This section searches 11 crystals of four elements for one whose density is 4.94 g/cm³, within 0.10 g/cm³. Each candidate is calculated in turn with PBE in the unnamed code. The candidates are listed below together with their known mean atomic masses.

| candidate | structure | mean atomic mass (u) |
|---|---|---|
| Cs2Ta2AlPt | P4/mmm | 141.6 |
| ZnBe2Te2O | P6/mmm | 59.1 |
| Hg3PdBr3Cl2 | P4/mmm | 113.2 |
| RbSr3AlSi3 | Pm-3m | 57.4 |
| ZnCd2Se2S | P6/mmm | 80.0 |
| ZrAl3B3N | P4/mmm | 27.3 |
| TiBe3AlB4 | P6/mmm | 16.1 |
| MgSiH2O4 | Pm | 14.8 |
| AgSn2SeI3 | P4/mmm | 115.0 |
| ScIn3SbP | P4/mmm | 90.4 |
| KPd2Se2I | P4mm | 89.5 |

The search is guided by earlier results for crystals of four elements, in which those with a higher mean atomic mass mostly also have a higher density.

TiBe3AlB4 is calculated first. Its density is 1.74 g/cm³. With the value too low, a candidate with a higher mean atomic mass follows. Hg3PdBr3Cl2, whose mean atomic mass is 113.2 u, gives 5.54 g/cm³. A straight line through the last two results puts the target at a mean atomic mass of about 97.9 u. Of the candidates left, ScIn3SbP comes nearest (90.4 u), and it gives 4.88 g/cm³. This is the crystal sought, since its result meets the target of 4.94 g/cm³.